We want the biaxial strain in the (001) plane at which SrCaTi2O6 (Pmm2) has a band gap of 3.422 eV, with a tolerance of 0.006 eV. Each run is an r2SCANh calculation in the unnamed code. All structures had first been relaxed with PBE. The properties were then calculated with another method. For this question, the set of allowed settings is fixed: -1.5, -1, -0.5 and 0 %.

Run 1 is at -1 % and gives 3.387 eV. The result is too low, and one point does not give a direction. A second run at -1.5 % gives 3.426 eV. This is within the tolerance, so the search ends. Interpolated between the runs, the setting that gives exactly 3.422 eV is about -1.449 %.